Which of these 11 crystals of space group Cm has a volume per atom of 32.05 Å³, within 0.70 Å³? We calculate the volume per atom one candidate at a time with PET-OMat-S+D3(BJ) in UPET. Here is the mean atomic mass of each candidate, which we already know:

| candidate | mean atomic mass (u) |
|---|---|
| Zr2HfSe2S4 | 71.90 |
| InAlN2 | 42.45 |
| AlIn3As4 | 83.89 |
| HfSn2Se5S | 93.65 |
| GaAl3N4 | 25.84 |
| In5As4P | 90.48 |
| Cd4Te3S | 108.06 |
| BiSbTe2Se | 132.98 |
| MnCdS2 | 57.87 |
| Sc2Bi2Te3S3 | 98.69 |
| W2MoS6 | 72.89 |

Earlier results for crystals of space group Cm show that those with a higher mean atomic mass mostly have a larger volume per atom. We use this to guide the choice.

Our first calculation, for W2MoS6, gives 17.58 Å³. Too low. Going to a higher mean atomic mass, we tried BiSbTe2Se (132.98 u) and got 31.36 Å³. This crystal meets the target of 32.05 Å³, which completes the search.